Which of these 9 crystals of space group C2/m reaches a net spin moment per atom of 0.5 μB within 0.1 μB? Running them in turn with PBE in CP2K 2026.2. Before these runs, all structures were relaxed with PBEsol.

The table lists the density of states near the Fermi level for each candidate. These values come from earlier calculations.

```
candidate	DOS within 0.2 eV of the Fermi level (states/eV per atom)
AlRuBi2O6	0.41
FeNi	0.87
Fe5Ni	0.85
FePt	0.71
TaMnSi2Pb2	0.55
Cr3S4	0.50
Sr2RuSnO6	0.48
FePd	0.65
AlFe2BiO6	0.30
```

Among crystals of space group C2/m, earlier results link a higher density of states near the Fermi level to a larger net spin moment per atom in most cases. The choice follows this.

First candidate: FeNi. Net spin moment per atom: 1.6 μB.

Over target, so lower density of states near the Fermi level next. Candidate TaMnSi2Pb2, density of states near the Fermi level 0.55 states/eV per atom. Result: 0.6 μB.

This is the one. We stop here.